## A crystal with the target formation energy among crystals of space group Pna2_1

Which of 10 crystals of space group Pna2_1 has a formation energy of -0.848 eV/atom, within 0.020 eV/atom? To answer this, I calculated the formation energy of one candidate after another with PET-OMat-S in UPET 0.3.1. The mean nearest-neighbour distance of each candidate is known from earlier calculations and is listed below.

```
candidate	mean nearest-neighbour distance (Å)
ZnGeN2	1.920
CdP2	2.315
MgGeAs2	2.502
ZnSiN2	1.829
CdAs2	2.520
CdSb2	2.852
MgGeN2	1.929
MgSiAs2	2.434
MgSiP2	2.325
MgGeP2	2.391
```

I picked the next candidate using a trend seen in earlier results for crystals of space group Pna2_1, where those with a larger mean nearest-neighbour distance mostly also have a higher formation energy. Starting with MgSiP2, I obtain -0.434 eV/atom. To bring the result down, I turned to ZnSiN2, which has a smaller mean nearest-neighbour distance of 1.829 Å. Its result is -0.840 eV/atom. This crystal is therefore the one I was looking for.